## Crystals that contain sulfur screened by mean nearest-neighbour distance

Starting from 12 crystals that contain sulfur, candidates were calculated one by one with MACE-MPA-0+D3(BJ) in MACE to find one with a mean nearest-neighbour distance of 2.47 Å, within 0.01 Å. The mean atomic mass was available for all candidates before the search and is shown in the following table.

```
candidate	structure	mean atomic mass (u)
W2Mo2SeS7	P3m1	72
TiSn3Se3S5	Pm	67
Mo4Se5S3	P3m1	73
NaTlS2	R-3m	73
ZnGa2S4	R-3m	48
CdAg2GeS4	Pmn2_1	66
Zr2Hf2Se5S3	P3m1	86
Ga4Se3S	Cm	68
Ga8Se5S3	P3m1	66
Ga3In5S8	P3m1	65
ZnCS3	R-3c	35
LiAlS2	P-4m2	25
```

In earlier results for crystals that contain sulfur, those with a higher mean atomic mass mostly also had a larger mean nearest-neighbour distance, and this trend guided the search.

The first candidate was LiAlS2, with a mean nearest-neighbour distance of 2.32 Å. Since the value was too low, ZnCS3 was calculated next, as its mean atomic mass of 35 u was higher. The result was 1.86 Å. The result for ZnCS3 moved away from the target, against the rule of thumb, so the mean atomic mass was not all that mattered. The search continued. Being too low, this pointed to a crystal with a higher mean atomic mass. The choice was Zr2Hf2Se5S3, with 86 u, and it gave 2.61 Å. To bring the value down, a lower mean atomic mass was needed. Mo4Se5S3, with a mean atomic mass of 73 u, came next and gave 2.47 Å. This was the crystal that had been looked for, and the search ended after four runs.